We seek, among 12 crystals that contain potassium, a crystal whose elastic constant C12 is 8.30 GPa, to within 2.00 GPa. Candidates are calculated one after another with PBEsol in the unnamed plane-wave code.

The table below lists the volume per atom of each candidate, as known from earlier calculations.

| candidate | volume per atom (Å³) |
|---|---|
| K2SeBr6 (Fm-3m) | 30.823 |
| K2Na3Cl5 (I4/mmm) | 25.721 |
| KAsO2 (R-3m) | 14.074 |
| K2ZnHgAs2 (P-6m2) | 27.881 |
| K2TaVO6 (Fm-3m) | 11.688 |
| K4CdAs2 (R-3m) | 37.444 |
| K2WCl6 (Fm-3m) | 25.276 |
| KSbO2 (R-3m) | 16.361 |
| K2MnCoF6 (P4/mmm) | 13.740 |
| K4I3Cl (Im-3m) | 35.327 |
| KMgScN2 (P-4m2) | 18.851 |
| KBiO2 (R-3m) | 17.187 |

Among crystals that contain potassium, a larger volume per atom has in earlier results mostly gone together with a lower elastic constant C12. The search draws on this tendency.

1. For KBiO2, the first candidate, the calculation yields 50.46 GPa.
2. The value lies above the target. A larger volume per atom is called for, and K2ZnHgAs2, at 27.881 Å³, gives 40.15 GPa.
3. This is too high, so a crystal with a larger volume per atom comes next. It is K4CdAs2, with a volume per atom of 37.444 Å³, and it gives 9.21 GPa.

This lies within the tolerance. This crystal is the one that was sought.